For Cd4SeS3 (C2/m), we look for the biaxial strain in the (001) plane that brings the density to 6.173 g/cm³, allowing a deviation of 0.005 g/cm³, and we do so by running r2SCAN calculations in VASP. We should keep in mind that runs are possible only at -1.5, -1, -0.5 and 0 %.

We begin at -1.5 %, where the calculation yields 6.277 g/cm³. To correct a value that is too high, we use the fact that stretching a crystal usually lowers its density. It points to -1 % as the next setting, for which we find 6.242 g/cm³. If we draw a straight line through the last two results, it meets the target at roughly -0.01 %. We therefore run at 0 %, the closest setting available, and obtain 6.170 g/cm³. Since this is within the tolerance of the target, the search ends at this point.